**A crystal with the wanted longitudinal speed of sound among crystals that contain copper**

Goal: find which of 13 crystals that contain copper has a longitudinal speed of sound of 4.75 km/s, within 0.07 km/s. Candidates are calculated one at a time with PBEsol in the unnamed code.

Earlier calculations give the following volume per atom for the candidates:

```json
[
  {"candidate": "Al3NiCuIr (P4mm)", "volume per atom (Å³)": 12.65},
  {"candidate": "SrZnCuGe2 (I-4m2)", "volume per atom (Å³)": 18.68},
  {"candidate": "Al3NiCu2 (P-3m1)", "volume per atom (Å³)": 12.42},
  {"candidate": "LaCuAuGe2 (I-4m2)", "volume per atom (Å³)": 19.00},
  {"candidate": "Ta4Cu3 (P6/mmm)", "volume per atom (Å³)": 14.88},
  {"candidate": "CdCu2SnSe3S (Cm)", "volume per atom (Å³)": 23.12},
  {"candidate": "ZrTaCu (I4mm)", "volume per atom (Å³)": 16.91},
  {"candidate": "NiCu2Ag (P4/mmm)", "volume per atom (Å³)": 12.40},
  {"candidate": "TiCuRuW (P4mm)", "volume per atom (Å³)": 14.09},
  {"candidate": "NiCu7 (Fm-3m)", "volume per atom (Å³)": 11.16},
  {"candidate": "LaY2Cu3O6 (C2/m)", "volume per atom (Å³)": 15.89},
  {"candidate": "CuAg5Sn6 (R-3)", "volume per atom (Å³)": 21.81},
  {"candidate": "AlCu2Pt (P-3m1)", "volume per atom (Å³)": 13.26}
]
```

The choice is guided by earlier results for crystals that contain copper: there, a larger volume per atom mostly means a lower longitudinal speed of sound.

1. The first candidate is Al3NiCuIr, with a longitudinal speed of sound of 5.90 km/s.
2. Above target. The next candidate, SrZnCuGe2, has a larger volume per atom of 18.68 Å³ and gives 4.57 km/s.
3. The last two results, joined by a straight line, point to a volume per atom near 17.86 Å³. Among those left, ZrTaCu at 16.91 Å³ is closest, and it gives 4.20 km/s.
4. ZrTaCu breaks the rule of thumb, moving the result away from the target. So volume per atom is not all that counts, and the search goes on. Since the value is too low, we pick Ta4Cu3, whose volume per atom is smaller at 14.88 Å³. The result is 4.75 km/s.

Ta4Cu3 meets the target with 4.75 km/s, after four runs.